# Selection of a crystal by electron affinity from films that contain aluminium

The aim was to find which of 10 films that contain aluminium had an electron affinity of 4.22 eV, within 0.08 eV. The electron affinity was calculated with PBEsol in Quantum ESPRESSO 7.5, one candidate at a time. The geometries used here came from an earlier relaxation with PBE.

Before the search, the band gap of each candidate was known from earlier calculations. The values were these.

| candidate | crystal structure | film | band gap (eV) |
|---|---|---|---|
| Al5AsP3N(100) | – | 8 Å, N at the surface | 1.2 |
| Al3SbAsP(010) | Imm2 | 8.2 Å | 0.7 |
| YAl3N4(11-20) | P3m1 | 8.2 Å | 2.1 |
| AlGaInP3(010) | Imm2 | 8.0 Å | 1.2 |
| Al2Ga2InAs5(11-20) | R3m | 8.2 Å | 1.1 |
| AlIn2As3(100) | I-4m2 | 8.5 Å | 0.9 |
| Al2O3(0001) | R-3c | 6.6 Å | 4.9 |
| AlBAs2(11-20) | – | 9 Å, As at the surface | 0.4 |
| AlAs(11-20) | wurtzite | 8.1 Å | 1.7 |
| ScAlO3(001) | C2/m | 19.2 Å | 3.8 |

For films that contain aluminium, earlier results showed that the electron affinity was mostly smaller where the band gap was larger. The search made use of this. The search started with Al2O3(0001), for which the result was 2.11 eV. This was too low, so a crystal with a smaller band gap came next: AlAs(11-20), with 1.7 eV. It gave 3.85 eV. From the last two results, a straight line gave a band gap of roughly 1.0 eV for the target. AlIn2As3(100), with 0.9 eV, was nearest among those left and gave 4.07 eV. Following a straight line through the two latest results, the target lay at a band gap of about 0.4 eV. AlBAs2(11-20), at 0.4 eV, was the nearest of those left and gave 4.56 eV. The linear estimate from the last two results pointed to a band gap of about 0.7 eV, and Al3SbAsP(010), whose band gap was 0.7 eV, came closest of the remaining crystals. It gave 4.30 eV. This was the crystal that had been looked for, and the search ended.